Finding the right share of Ge replaced by Si for a chosen lattice parameter c in GeSn (Imm2)

At which share of Ge replaced by Si does the lattice parameter c of GeSn (Imm2) reach 7.4054 Å, give or take 0.0100 Å? Calculations with PBE in CP2K can answer that. The possible settings are 0, 25, 50, 75 and 100 %. Runs at other values are not an option.

At 0 %, the first calculation comes out at 7.6243 Å. The opening run sat at one end of the range of settings, and its value was too high. With only one direction left to explore, we move to 50 %, which produces 7.5237 Å.

The result moved toward the target without reaching it. A run further on, at 75 %, gives 7.4600 Å. The last two runs, joined by a straight line, reach the target at roughly 96 %. So the next run is at 100 %, the nearest setting available, giving 7.4114 Å. This is close enough to the target of 7.4054 Å, and the search stops.